At what strain along a shortest lattice vector under uniaxial stress is the electron affinity of GaIn3Te4 (single layer) 3.69 eV, to within 0.01 eV? We find out with HSE06@PBE calculations in GPAW 26.7.0. Structure relaxation precedes these calculations and uses r2SCAN. Runs are possible only at -1.5, -0.75, 0, +0.75 and +1.5 %.

The first run, at 0 %, gives 3.79 eV. This exceeds the target, but one result cannot say which way to move. A second run at -0.75 % gives 3.74 eV.

A straight line through the last two runs reaches the target near -1.50 %. The nearest available setting is -1.5 %, which gives 3.69 eV. The run at -1.5 % gives 3.69 eV, close enough to 3.69 eV. That ends the search after three runs.